Biaxial strain in the (001) plane as a handle on the volume per atom of CdHg5Te6 (C2)

The question is at which biaxial strain in the (001) plane the volume per atom of CdHg5Te6 (C2) reaches 34.0 Å³, within 0.1 Å³. I answered it with PET-OMat-S calculations in UPET. We can only run at 0, +1, +2 and +3 %, which means the closest match among those is the best we can report.

The first run, at 0 %, gives 33.6 Å³.

The value so far is too low. Since stretching a crystal usually gives it more volume, the next setting to try is +1 %, which gave 34.1 Å³. Good enough, as it's inside the tolerance, and the search ends there.